Target for AlAgSe2 (I-42d): density of 4.21 g/cm³, tolerance 0.05 g/cm³. The setting varied is share of Se replaced by S. Calculations use MS2 in VASP. We can compute at 0, 50, 75 and 100 %, and at no setting in between.

At 50 % the result is 4.52 g/cm³. The value is above target. To find the direction, a second run at 100 % gives 3.92 g/cm³. A straight line through the last two runs reaches the target near 76 %. Nearest available setting 75 % gives 4.24 g/cm³. The target is met within tolerance after three runs. No further runs.